The task in this exercise is to find the biaxial strain in the (0001) plane that brings the density of NbP (WC type) to 6.341 g/cm³, to within 0.006 g/cm³, using PBE as implemented in CP2K 2026.2. Calculations are available only at the following settings: 0, +0.5, +1 and +1.5 %.

The first run, at +1 %, gives 6.299 g/cm³.

Physics tells us that stretching a crystal usually lowers its density. With the current value too low, the search moves to 0 %, which gives 6.379 g/cm³.

A straight line through the last two runs reaches the target at about +0.47 %. The nearest available setting is +0.5 %, which gives 6.338 g/cm³.

We have reached the target of 6.341 g/cm³ within the tolerance, so we stop.